Question: what biaxial strain in the (11-20) plane gives In2S3 (R-3c) a band gap of 0.592 eV, within 0.010 eV? The runs below use PBE as implemented in CP2K. I used structures that had already been relaxed with PBEsol. I can run calculations only at the following settings: -1.5, 0, +1.5 and +3 %.

At 0 %, the result is 0.505 eV. The value is below the target. To find the direction, I run a second point at +3 %, which gives 0.316 eV. From a straight line through the last two points, the target lies at roughly -1.4 %. I use -1.5 % and get 0.590 eV. That meets the target: at -1.5 %, the value is 0.590 eV, after three runs.